## A target density among crystals that contain titanium

Among 13 crystals that contain titanium, the task is to identify a crystal whose density equals 4.8 g/cm³ within 0.1 g/cm³. Each candidate in turn is calculated with RPBE in SIESTA.

The mean atomic mass of every candidate is already known and is listed in the following table.

```
candidate,structure,mean atomic mass (u)
Zr2HfTi2N5,Immm,53
TiNbCl6,Fm-3m,44
TiNbN2,P4/mmm,42
HfTi3N2,Amm2,58
HfTiSi2O8,Immm,34
Ti7C2N5,C2/m,31
TiCu2W,Pmm2,90
Ti2N,rutile,37
YTiSi,P4/nmm,55
TiWO5,Pm,45
TiMoSi3Ge,C2,50
HfTiO4,I-4m2,48
HfTiO4,C2/m,48
```

The choice was guided by a trend seen in earlier results for crystals that contain titanium, namely that a higher mean atomic mass mostly comes with a higher density. Starting with HfTiO4 (C2/m), the calculated density is 6.1 g/cm³. As this is above the target, the next candidate is Ti2N, whose mean atomic mass of 37 u is lower. Its calculation yields 4.8 g/cm³. This crystal is therefore the one that was sought, found after two runs.